We next determine the biaxial strain in the (001) plane that gives WSiC2 (I-42d) a density of 8.522 g/cm³, within 0.010 g/cm³, through a series of PBEsol calculations in the unnamed plane-wave code. Runs are available at -2, -1, 0, +1 and +2 % and at no other settings.

At 0 %, the starting point, the result is 8.461 g/cm³.

The value so far is too low. Since stretching a crystal usually lowers its density, the next run moved to -1 %, which gave 8.522 g/cm³. This is within the tolerance of the target value, so the search ends here after two runs.